**Finding the biaxial strain in the (001) plane that gives SnCO4 (Cc) a wanted density**

At which biaxial strain in the (001) plane does SnCO4 (Cc) have a density of 4.57 g/cm³, within 0.01 g/cm³? To find out, we run PET-MAD-S 1.6+D3(BJ) calculations in UPET at several settings. Here the available settings are -2, -1, 0, +1 and +2 %, and results exist for no others.

We begin at +2 % and obtain 4.44 g/cm³. The result up to now is too low. It is known that stretching a crystal usually lowers its density, so the setting should be changed in that sense, and we therefore try 0 %, obtaining 4.57 g/cm³. This is within the tolerance, so the search ends here after two runs.